We look for the biaxial strain in the (111) plane that gives Ba2YNbO6 (Fm-3m) a volume per atom of 14.567 Å³, to within 0.030 Å³. Each run is a PET-OMAD-S calculation in UPET 0.3.1. Each run must use one of the listed settings. These are -2, -1, 0, +1 and +2 %.

At 0 %, the first run gives 14.906 Å³.
Our value is too high. Because stretching a crystal usually gives it more volume, the search moves toward -2 %. That run gives 14.587 Å³.
That is close enough to 14.567 Å³. The search stops after two runs.